## Tuning the strain normal to the plane of MgCdSn2O6 (R3) by biaxial strain in the (11-20) plane

This run series determines the biaxial strain in the (11-20) plane at which the strain normal to the plane of MgCdSn2O6 (R3) reaches −1.28 %, within 0.10 %. Each run is a SevenNet-l3i5+D3(BJ) calculation in SevenNet 0.13.0. The available settings are limited to -1.5, -0.75, +0.75 and +1.5 %.

Run one uses −1.5 %. It yields 1.21 %. The current value is too high. It is known that a crystal that is stretched in a plane usually gets thinner across it. The search therefore moves to +0.75 %, which gives −0.60 %. A linear estimate from the last two runs puts the target near +1.60 %. The closest setting that can be used is +1.5 %. It gives −1.21 %. This meets the tolerance. The workflow ends the search.